At which pressure does the density of YNi2B2C (I4/mmm) hit 6.24 g/cm³, within 0.02 g/cm³? We find out by running PBE calculations in SIESTA. The settings available for runs are 0, 5, 10 and 15 GPa, and only those.

Our first run is at 0 GPa. It comes out at 6.08 g/cm³. So far the result is too low. We know that pressure raises the density, so that points to 10 GPa as the next setting. It gives 6.37 g/cm³. The straight line through the two most recent runs hits the target around 5.5 GPa. At 5 GPa, the nearest available setting, we get 6.23 g/cm³. Good enough: it is inside the tolerance band around 6.24 g/cm³, so no further runs are needed.